The question is which of 11 crystals of space group Pm has a band gap of 1.5 eV, within 0.1 eV. The band gap is calculated with LDA in CP2K, one candidate at a time. Geometries come from a separate, earlier relaxation with r2SCAN. Known values of mean atomic mass for the candidates are as follows.

| candidate | mean atomic mass (u) |
|---|---|
| Si3Ge3N8 | 30 |
| MgZn5TeSe3S2 | 65 |
| ZrSnPb2O6 | 72 |
| Sc2Al3B3N8 | 20 |
| ScAl3N4 | 23 |
| ScZrAg3Hg3 | 133 |
| Y2Al3B3N8 | 25 |
| SiGe3Sn2N8 | 43 |
| AlGaIn2N4 | 48 |
| Ga3In2B3N8 | 36 |
| Zn3CdTe2Se2 | 90 |

The choice is guided by earlier results for crystals of space group Pm: in these, a higher mean atomic mass mostly comes with a smaller band gap.

1. First, ScZrAg3Hg3 is calculated, giving a band gap of 0.0 eV.
2. A value that is too low calls for a lower mean atomic mass, so Zn3CdTe2Se2, whose mean atomic mass is 90 u, is calculated next, giving 0.4 eV.
3. The value is too low, which points to a lower mean atomic mass. The next candidate, MgZn5TeSe3S2 at 65 u, gives 0.6 eV.
4. This is too low, so a crystal with a lower mean atomic mass is next: SiGe3Sn2N8, with 43 u. It gives 1.5 eV.

This is the crystal that matches 1.5 eV, found after four runs.